In this example we want to find the shear strain between [100] and [001] at which the band gap of Si9C (I-4) comes to 0.984 eV, within 0.020 eV. We answer this with calculations using HSE03 in VASP 6.6.1. It is important to know that the atomic positions and cell shapes came from an earlier relaxation with r2SCAN. Only 0, +1.5, +3 and +4.5 % are available as settings for the runs, and any answer must be chosen from among them.

At 0 %, the starting point of the search, the result is 1.181 eV. Since the first run sat at the edge of the available settings and its value was too high, all remaining candidates lie on one side. Of these, +1.5 % comes next, and it gives 1.121 eV.

If we draw a straight line through the two most recent results, it meets the target near +4.9 %. We therefore run at +4.5 %, the closest available setting, and get 0.803 eV. From a linear estimate based on the latest two runs, the target should be reached at about +2.8 %. We choose +3 % as the nearest setting and obtain 0.972 eV. The result lies within the tolerance, which means the search is finished. Reaching 0.984 eV took four runs.